For Al4SbAsP2 (Pmm2), the question is which biaxial strain in the (010) plane yields a mean nearest-neighbour distance of 2.4303 Å, within 0.0020 Å. The answer is sought through PET-OMat-S calculations performed with UPET 0.3.1. Calculations are available only at the following settings: -3, -2, -1 and 0 %.

The search begins at 0 %, which gives 2.4533 Å.

At this stage the result is too high. It is known that stretching a crystal usually moves its atoms apart. The search therefore moves to −2 %, where the value is 2.4292 Å.

The value is sufficiently close to the target of 2.4303 Å, and the search is complete after two runs.